Which shear strain between [001] and [100] gives GePbSeS (Pmn2_1) a minimum direct gap of 0.371 eV? A deviation of up to 0.008 eV is accepted. The minimum direct gap is calculated with PBEsol in VASP 6.6.1. The choice of setting is limited to 0, +1.5, +3 and +4.5 %.

The first setting tried is +3 %. It yields 0.435 eV. That is too high. One run does not show which way to go, so we try +4.5 %. This gives 0.493 eV. The linear estimate from the last two runs is about +1.3 %. We take +1.5 %, the nearest available, and obtain 0.373 eV. That is within the tolerance, so no further run is needed. Total: three runs.

Here are all the runs, in the order they were done.

\begin{tabular}{lr}
\hline
strain (\%) & minimum direct gap (eV) \\
\hline
3 & 0.435 \\
4.5 & 0.493 \\
1.5 & 0.373 \\
\hline
\end{tabular}